We searched for the strain along [100] under uniaxial stress that brought the uniaxial stress of ZrTaNbN3 (Amm2) to -6.843 GPa, within 0.700 GPa, using PET-OMat-S calculations in UPET. Runs could be carried out only at -1.5, -0.75, +0.75 and +1.5 %.

A first run was made at -0.75 %. It gave -3.453 GPa. So far the value had been too high. It is established that more stretching needs more tensile stress, so -1.5 % was chosen for the next run, and it gave -7.122 GPa. That result was close enough to -6.843 GPa, so the search stopped after two runs. By interpolating between the runs, we estimated that exactly -6.843 GPa lay at about -1.443 %.